We want to find the biaxial strain in the (10-10) plane at which InP (wurtzite) has a density of 4.82 g/cm³, give or take 0.01 g/cm³. The runs use Vashishta in LAMMPS. The settings available for a run are -2.4, -1.6, -0.8 and 0 %, and nothing in between.

We start at 0 % and get 4.68 g/cm³. Running −1.6 % next gives 4.77 g/cm³. This setting was chosen because the value was too low and stretching a crystal usually lowers its density. The last two results, joined by a straight line, point to about −2.49 %. Running at the nearest available setting, −2.4 %, gives 4.82 g/cm³. This is within the tolerance of the target, so the search stops here.

For reference, here are all of the runs from this section in the order they were made.

\begin{tabular}{lr}
\hline
strain (\%) & density (g/cm³) \\
\hline
0 & 4.68 \\
-1.6 & 4.77 \\
-2.4 & 4.82 \\
\hline
\end{tabular}